This search concerns 11 films that contain zinc, of which one with an ionisation energy within 0.05 eV of 5.93 eV is to be found. Each candidate is evaluated separately in VASP with PBEsol.

Earlier calculations provide the band gap for every candidate, as shown below.

| candidate | crystal structure | film | band gap (eV) |
|---|---|---|---|
| Zn5SeS4(010) | Cm | 5.7 Å | 2.2 |
| ZnBeO2(110) | I-42d | 4.5 Å | 2.8 |
| ZnSe(110) | zinc blende | 10.1 Å | 1.8 |
| Mg2Zn3Se2S3(11-20) | R3m | 3.9 Å | 2.9 |
| Zn3BeSeS3(11-20) | R3m | 5.6 Å | 2.2 |
| ZnTe(11-20) | P6_422 | 7.8 Å | 0.6 |
| Mg3Zn2CdTe6(10-10) | P31m | 13.4 Å | 1.9 |
| ZrZnO3(11-20) | R3c | 10.6 Å | 3.0 |
| ZnCdHgSe3(11-20) | P3m1 | 10.5 Å | 1.0 |
| ZnS(110) | zinc blende | 13.3 Å | 2.3 |
| ZnWO4(001) | P2/c | 4.9 Å | 3.9 |

The choice of candidates is guided by earlier results for films that contain zinc, in which a larger band gap mostly goes with a higher ionisation energy.

The search begins with ZnTe(11-20), giving 4.39 eV.

Being below the target, the result points to a larger band gap. For Zn5SeS4(010) (band gap 2.2 eV), the calculation gave 5.91 eV.

The target is met by Zn5SeS4(010), at 5.91 eV. The search required two runs.